Which of 9 crystals of space group F-43m has a Fermi velocity of 12.52 ×10⁵ m/s, within 0.20 ×10⁵ m/s? The Fermi velocity is calculated with WC in SIESTA 5.4.2, one candidate at a time.

The following table shows the volume per atom of each candidate. These values come from earlier calculations.

```
candidate	volume per atom (Å³)
Ni2AuSn	14.68
Ni2AgSn	14.47
Ni2CuSn	12.88
CoCuAgSn	14.86
CuAgPdBi	17.77
CuAgPdSn	16.06
Li2InPd	16.07
CuAgPdSb	16.68
InCd2Pd	18.63
```

Earlier results for crystals of space group F-43m show a pattern. Those with a larger volume per atom mostly have a higher Fermi velocity. That helps steer the search.

We start with CuAgPdSn. The calculation gives 10.34 ×10⁵ m/s.

This is below the target. A candidate with a larger volume per atom should help, and CuAgPdBi has one, at 17.77 Å³. Its result is 7.99 ×10⁵ m/s.

Against expectation, the result for CuAgPdBi drifts away from the target. So the volume per atom is only part of the picture. The search carries on. We are below the target. So we look for a larger volume per atom. InCd2Pd, at 18.63 Å³, gives 12.43 ×10⁵ m/s.

It lies within the tolerance, so this is the crystal that was sought. The search took three runs.